# Worked example: which biaxial strain in the (0001) plane yields the wanted mean nearest-neighbour distance for CoNiCu2 (P3m1)

Our target is a mean nearest-neighbour distance of 2.4092 Å for CoNiCu2 (P3m1), with a tolerance of 0.0020 Å. The quantity to vary is the biaxial strain in the (0001) plane. Calculations are done with PBEsol in VASP. The calculations are limited to the settings -2.4, -1.6, -0.8 and 0 %.

A first calculation at -1.6 % yields 2.4248 Å.

Physics helps here: stretching a crystal usually moves its atoms apart. The current value is too high. So we move to -2.4 %. Its result is 2.4102 Å. The result agrees with the target 2.4092 Å within the tolerance. We stop after two runs.